The mean nearest-neighbour distance of ZrHfTiSiO8 (I-4m2) as a function of biaxial strain in the (001) plane

The question addressed here is at which biaxial strain in the (001) plane the mean nearest-neighbour distance of ZrHfTiSiO8 (I-4m2) equals 1.7997 Å to within 0.0008 Å. Calculations with PBE in VASP 6.6.1 are used to answer it. The available runs are restricted to the settings -0.8, 0, +0.8 and +1.6 %.

At 0 %, the first run yields 1.7941 Å. It is known that stretching a crystal usually moves its atoms apart. With the present value too low, the appropriate next setting is +0.8 %, and it gives 1.7993 Å. This meets the target within the tolerance, and the search is concluded.